### Si (P6_3/mmc): setting the longitudinal speed of sound by share of Si replaced by C

For Si (P6_3/mmc), the longitudinal speed of sound depends on share of Si replaced by C. Which value gives 13.27 km/s, within 0.30 km/s? r2SCAN calculations in VASP decide. Only a limited set of settings is available. It consists of 0, 25, 50, 75 and 100 %.

The search begins at 75 %, with a result of 14.16 km/s.

Above target. To learn which way to move, a second run is made at 50 %. It gives 12.43 km/s.

Between 50 % and 75 % lies the target, 13.27 km/s. These two settings are neighbours. Yet neither result is within the tolerance. The nearer one is 50 %, giving 12.43 km/s. Drawing a straight line between them, the target is reached at about 62 %.